Searching among crystals that contain aluminium for a given effective electron mass

Here the search runs over 12 crystals that contain aluminium. The aim is an effective electron mass of 0.305 mₑ, within 0.010 mₑ, and each candidate is calculated separately with rSCAN in GPAW 26.7.0. Before these calculations were made, the structures were relaxed with PBEsol, a different method.

For each candidate, the minimum direct gap is already known from previous calculations, and the table below gathers them.

```
candidate   structure  minimum direct gap (eV)
Al3Ga3AsP5       P3m1                      1.8
LuAlO3            R3c                      6.0
ZnAl4CdO8       F-43m                      3.9
InAlN2            R3m                      1.2
YAlN2            P3m1                      2.9
CaAl2Se4          I-4                      3.6
AlIn2N3          P3m1                      0.7
Al2GaInN4       P-42m                      2.4
GaAlN2            R3m                      3.4
Al2GaP2N        I-4m2                      0.8
Sc2AlN3          P3m1                      3.3
YAl4GaN6           Cm                      3.6
```

In earlier results for crystals that contain aluminium, the crystals whose minimum direct gap is larger mostly have an effective electron mass that is larger. This trend guides the choice. The first candidate is Al2GaInN4, whose effective electron mass comes out as 0.227 mₑ. This is too low, so the next candidate should have a larger minimum direct gap: YAlN2, with a minimum direct gap of 2.9 eV. It gives 0.267 mₑ. The two latest results, taken on a straight line, point to a minimum direct gap of roughly 3.4 eV. We choose GaAlN2, whose minimum direct gap of 3.4 eV is the nearest remaining, and obtain 0.241 mₑ. Against expectation, GaAlN2 ends up further from the target. The minimum direct gap is a guide, not a law, and the search continues. Since the value is too low, the next candidate is CaAl2Se4, with a larger minimum direct gap of 3.6 eV. Its result is 0.307 mₑ. Since the result is within the tolerance, the search has found its crystal.